The question is which pressure brings the mean nearest-neighbour distance of Al2GaAs3 (Imm2) to 2.3894 Å, within 0.0020 Å. It is answered by LDA calculations carried out with GPAW. Runs are available at 0, 1.5, 3, 4.5 and 6 GPa and at no intermediate or further settings.

The run at 0 GPa is the first and gives 2.4390 Å. Because pressure usually brings the atoms closer together, a value that is too high indicates which side to search. The next setting was 1.5 GPa, and the result was 2.4237 Å. Drawing a straight line through the last two points puts the target near 4.9 GPa. The run at 4.5 GPa, the nearest available setting, gives 2.3965 Å. The change was in the right direction but too small. Going further, to 6 GPa, gives 2.3843 Å. Neither 4.5 GPa nor 6 GPa gives a result within the tolerance, although 2.3894 Å lies between the two, and no setting lies between them. Of the two, 6 GPa is closer, with 2.3843 Å. A linear estimate puts the target at about 5.4 GPa.

All runs described above are summarised in the following table in chronological order.

| pressure (GPa) | mean nearest-neighbour distance (Å) |
|---|---|
| 0 | 2.4390 |
| 1.5 | 2.4237 |
| 4.5 | 2.3965 |
| 6 | 2.3843 |